For Sr2IrO4 (I4/mmm), we want a lattice parameter c of 12.65 Å (within 0.01 Å) and ask which pressure gives it. Calculations with PBE in VASP were used to find out. The runs were limited to 0, 1.5, 3 and 4.5 GPa, so no other settings were available to us.

At 0 GPa, the result is 12.76 Å. Our current value is too high. From physics we expect that pressure usually shortens the lattice parameters. Following that, we chose 3 GPa, and it gave 12.65 Å. This is close enough to 12.65 Å, and we are done after two runs.